The question was at which biaxial strain in its plane the effective electron mass of ZrPI (single layer) would reach 0.606 mₑ, within 0.004 mₑ. Calculations with PBE in FLEUR MaX-R8.1 were used to answer it. The crystal structures had been relaxed beforehand with PBEsol. Only the settings 0, +1, +2 and +3 % were open to calculation.

At 0 %, the first calculation yielded 0.578 mₑ. The opening run sat at the limit of the available settings and fell short of the target. With every remaining setting lying on one side, +1 % followed and gave 0.606 mₑ. This lay within the tolerance of the target, and the search ended there after two runs.